Which of 9 crystals of space group Pnma has a transverse speed of sound of 1.260 km/s, within 0.050 km/s, is settled here by calculating the candidates one after another with PET-MAD-S 1.6 in UPET. Values of the mean nearest-neighbour distance, known from earlier calculations, are collected below for all candidates.

```
candidate  mean nearest-neighbour distance (Å)
TlPbI3                                   3.264
KSn3P3                                   2.659
CuAsS2                                   2.240
RbTlTe                                   3.345
AgSbS                                    2.467
RbBaI3                                   3.505
CsPbI3                                   3.337
CuPSe                                    2.220
ThPd                                     2.985
```

For crystals of space group Pnma, earlier results indicate that a larger mean nearest-neighbour distance usually comes with a lower transverse speed of sound. The search uses this as a guide. With CuPSe as the first candidate, the result is 2.528 km/s. Too high a result points to a larger mean nearest-neighbour distance, and CsPbI3, at 3.337 Å, is calculated next, yielding 1.133 km/s. From a straight line through the last two points, a mean nearest-neighbour distance of about 3.235 Å should meet the target. The nearest candidate left is TlPbI3, at 3.264 Å, giving 1.057 km/s. Against the rule of thumb, TlPbI3 lands further from the target, which shows that mean nearest-neighbour distance alone does not decide the outcome. The search goes on. With the value too low, ThPd follows, having a smaller mean nearest-neighbour distance of 2.985 Å. It gives 1.256 km/s. Since the result is close enough to the target of 1.260 km/s, this is the crystal sought, found after four runs.